Among 11 films that contain oxygen, we look for an electron affinity of 4.2 eV within 0.1 eV, calculating one candidate after another with PBE+D3(BJ) in VASP. The crystal structures had been relaxed with PBEsol before these calculations.

Earlier calculations already provide the band gap for every candidate, listed here.

\begin{tabular}{lrrr}
\hline
candidate & crystal structure & film & band gap (eV) \\
\hline
Sn3PbO8(010) & Cmmm & 10.3 Å & 0.3 \\
Al2O3(0001) & R-3c & 8.7 Å & 4.8 \\
SiGeN2O(100) & P2\_1 & 19.2 Å & 3.0 \\
Bi2O3(0001) & R-3c & 4.6 Å & 1.9 \\
BeO(001) & P4\_2/mnm & 12.1 Å & 5.5 \\
Mg4CdO5(010) & Immm & 8.7 Å & 2.2 \\
Al2SiGeO7(010) & Cm & 3.9 Å & 1.2 \\
MgSnO3(0001) & R-3 & 18.8 Å & 2.9 \\
Mg2ZnO3(10-10) & P-3m1 & 5.2 Å & 1.3 \\
ZnO(001) & rock salt & 6.4 Å & 0.8 \\
InGaZnO4(11-20) & R3m & 8.3 Å & 1.4 \\
\hline
\end{tabular}

Candidates are chosen using a trend seen in earlier results for films that contain oxygen. Those with a larger band gap mostly show a smaller electron affinity.

We begin with SiGeN2O(100), which gives 3.8 eV. Since the value is below the target, we turn to MgSnO3(0001), with a smaller band gap of 2.9 eV. It returns 3.2 eV. Contrary to the rule of thumb, the result for MgSnO3(0001) is further from the target. So the band gap does not fully determine the outcome. The search goes on. Since the value is below the target, we turn to Bi2O3(0001), with a smaller band gap of 1.9 eV. It returns 2.6 eV. With Bi2O3(0001), the result moved away from the target despite its band gap. The band gap is therefore not all that counts, and we continue. Since the value is below the target, we turn to Sn3PbO8(010), with a smaller band gap of 0.3 eV. It returns 6.8 eV. Linear estimate from the last two results: a band gap of about 1.3 eV. The nearest remaining candidate, Mg2ZnO3(10-10) at 1.3 eV, gives 4.2 eV. That meets the target of 4.2 eV within the tolerance. The search ends here, after five runs.